### Target band gap of GaInO3 (R-3): scan over pressure

We searched for the pressure that brought the band gap of GaInO3 (R-3) to 1.618 eV, within 0.030 eV, using PBEsol calculations in SIESTA 5.4.2. Runs could be carried out only at 0, 4, 8 and 16 GPa.

Starting at 0 GPa, the calculation returned 1.451 eV.

The first result, obtained at the end of the available range, was too low. Only one direction was left to search, and 8 GPa was tried next. It gave 1.754 eV.

The last two runs, joined by a straight line, pointed to about 4.4 GPa. The next run was therefore made at 4 GPa, the nearest available setting, and gave 1.612 eV.

This was within the tolerance, and the search ended there.